Which of 8 crystals with the fluorite structure has a density of states at the Fermi level of 0.696 states/eV per atom, within 0.020 states/eV per atom? The density of states at the Fermi level is calculated with PBEsol in VASP, one candidate at a time.

Earlier calculations provide the following volume per atom for the candidates.

| candidate | volume per atom (Å³) |
|---|---|
| GeO2 | 9.077 |
| CoSi2 | 12.499 |
| TaSi2 | 17.985 |
| TiSi2 | 16.880 |
| SbO2 | 11.974 |
| PO2 | 8.724 |
| BiO2 | 13.473 |
| NiSi2 | 13.051 |

Previous results for crystals with the fluorite structure relate the two properties. Those with a larger volume per atom mostly have a higher density of states at the Fermi level, and this directs the choice.

1. For the first candidate, PO2, the calculated density of states at the Fermi level is 0.355 states/eV per atom.
2. Since the value is too low, the search moves to a larger volume per atom. SbO2, with 11.974 Å³, gives 0.472 states/eV per atom.
3. The value lies below the target. Next comes BiO2, which has a larger volume per atom, namely 13.473 Å³, and gives 0.705 states/eV per atom.

This is the crystal sought. The search ends after three runs.